We want to find which of 15 crystals that contain oxygen has a refractive index of 2.151, within 0.030. We calculate the refractive index for one candidate at a time with LDA in Quantum ESPRESSO. For the geometry, we rely on a prior relaxation with PBEsol.

Earlier calculations supply the band gap for all candidates, and I list them here.

| candidate | band gap (eV) |
|---|---|
| Al2CO (P-6m2) | 1.7 |
| NaCNO (R3m) | 4.2 |
| ZrO2 (P4_2/mnm) | 3.5 |
| BaTiO3 (cubic perovskite) | 1.7 |
| ZnO (rock salt) | 0.9 |
| La2O3 (P-3m1) | 3.8 |
| LaYO3 (P3m1) | 4.0 |
| KNbO3 (R3m) | 2.1 |
| NaNO3 (R-3c) | 2.9 |
| AlAsO4 (I-4) | 4.3 |
| SrHfO3 (R3m) | 3.8 |
| BeO (P4_2/mnm) | 7.2 |
| HfO2 (P4_2/mnm) | 3.9 |
| ZrHfO4 (P-4m2) | 4.2 |
| MgO (rock salt) | 4.7 |

The choice follows a trend from earlier results. In crystals that contain oxygen, the refractive index is mostly lower when the band gap is larger. We begin the search with BaTiO3. Its refractive index comes out as 2.609. To bring the result down, we look for a crystal with a larger band gap. La2O3, at 3.8 eV, gives 2.200. From a linear estimate based on the last two results, we expect the target near a band gap of 4.1 eV. The nearest remaining candidate is LaYO3, at 4.0 eV, which yields 2.165. The search stops here, after three runs, because this crystal meets the target closely enough.